**Finding the strain along [100] under uniaxial stress that gives BaPbO2 (Pma2) a chosen band gap**

At what strain along [100] under uniaxial stress does the band gap of BaPbO2 (Pma2) reach 1.67 eV, within 0.01 eV? We answer this with calculations using rev-vdW-DF2 in CP2K. Only the following settings are available for runs: 0, +1, +2 and +3 %.

Starting at +2 %, we find 1.62 eV.

This is too low, and one run cannot tell us which way to go. A second run at 0 % gives 1.72 eV.

The linear estimate from the last two runs is about +1.0 %. The nearest setting we can use is +1 %, and it yields 1.67 eV.

Since this is within the tolerance, the search is finished after three runs.